Picking a crystal from crystals that contain gallium by its band gap

In this example we had 12 crystals that contain gallium and wanted to find one with a band gap of 1.6 eV, within 0.1 eV. We calculated the band gap with G0W0@PBEsol in VASP 6.6.1, one candidate at a time. All structures had been relaxed with PBE before we ran the calculations described here. Before starting, we collected the known mean atomic mass of each candidate in a table.

| candidate | mean atomic mass (u) |
|---|---|
| Ga3As2P (I-4m2) | 65.0 |
| AlGa3O6 (Cm) | 33.2 |
| GaInN2 (P-4m2) | 53.1 |
| Ga2InB3N6 (P3m1) | 30.9 |
| AlGa3O6 (R3) | 33.2 |
| ScAl2GaN4 (Pm) | 28.1 |
| Al3GaP4 (P-43m) | 34.3 |
| GaAlP2 (P3m1) | 39.7 |
| Al2GaInN4 (P-42m) | 36.8 |
| ScAlGa2O6 (R3) | 30.7 |
| Ga3As2P (Imm2) | 65.0 |
| GaInP2 (P-4m2) | 61.6 |

We used a trend seen in earlier results for crystals that contain gallium: those with a higher mean atomic mass mostly had a smaller band gap. This guided which candidate we picked.

The search started with ScAl2GaN4. The calculation gave 4.0 eV. The result was above the target. We therefore picked GaInN2, with a higher mean atomic mass of 53.1 u, and got 0.8 eV. The last value was too low, so we looked for a lower mean atomic mass. With 36.8 u, Al2GaInN4 fit, and it gave 2.7 eV. Since the value was too high, the next candidate needed a higher mean atomic mass. We took GaAlP2 (39.7 u), which gave 2.3 eV. This search did not find a crystal, and it is worth seeing why it stopped. The results so far, read through the search rule, placed the wanted mean atomic mass between 39.7 u and 53.1 u, and no untried candidate lay in that range. The closest one was GaAlP2, with 2.3 eV. In total the search took four runs.